Control of the minimum direct gap of AlAs (zinc blende) by the pressure

Calculations with HSE06 in VASP are used to find the pressure that brings the minimum direct gap of AlAs (zinc blende) to 3.040 eV, within 0.010 eV. The crystal structures were relaxed with PBEsol beforehand. Calculations are available only at the following settings: 0, 0.5, 1, 1.5 and 2 GPa.

Starting at 0.5 GPa, the value comes out as 2.925 eV. A second run is needed to find the direction, since the value is too low. At 1 GPa it gives 2.983 eV. Drawing a straight line through the last two results puts the target near 1.49 GPa. At 1.5 GPa, the nearest setting, the value is 3.039 eV. This is within the tolerance, which ends the search after three runs.